### Finding the strain along [001] under uniaxial stress that gives GeSe (Pnma) a chosen uniaxial stress

The goal here is to find the strain along [001] under uniaxial stress at which GeSe (Pnma) has a uniaxial stress of -0.367 GPa, within 0.030 GPa. We answer this with r2SCAN+rVV10, using VASP. The set of allowed settings is limited to -1.5, -0.75, +0.75 and +1.5 %.

The search begins with a run at +1.5 %, which gives 0.325 GPa. To correct a value that is too high, we use the fact that more stretching needs more tensile stress. This leads to +0.75 %, and the run gives 0.140 GPa. A linear estimate from the last two runs puts the target near -1.31 %. The nearest setting we can use is -1.5 %. It gives -0.354 GPa. After three runs, we have our answer: at -1.5 %, the value is -0.354 GPa.